This section follows a search for the pressure that gives HfO2 (P2_1/c) a minimum optical phonon frequency of 137.1 cm⁻¹, within 1.0 cm⁻¹, the minimum optical phonon frequency being calculated with PBEsol in VASP 6.6.1. Only the settings 0, 3, 6 and 9 GPa are open to calculation, which means that the value in question has to be located within this fixed set.

The first run, at 0 GPa, gives 118.3 cm⁻¹.

Since the first run used a boundary setting and fell short of the target, there was no choice about the direction in which to proceed. The following run, with 6 GPa, gave 137.0 cm⁻¹.

That is close enough to 137.1 cm⁻¹, so no further run is needed.